The question was at which thickness of a film with (010) faces the minimum direct gap of AlGaPN (Cm) would be 0.867 eV, with a tolerance of 0.060 eV. It was answered by runs with PBE+D3 in GPAW 26.7.0. Structural relaxation had been carried out earlier with a different method, PBEsol. Only the settings 3.5, 5.2, 7 and 8.7 Å were open to calculation.

The first run, at 7 Å, gave 1.037 eV. The value lay above the target. Since a single run gave no direction, a second was made at 5.2 Å, giving 1.285 eV. The result had moved away from the target. A run on the opposite side, at 8.7 Å, gave 0.887 eV. The result lay within the tolerance around the target of 0.867 eV, so no further run was made.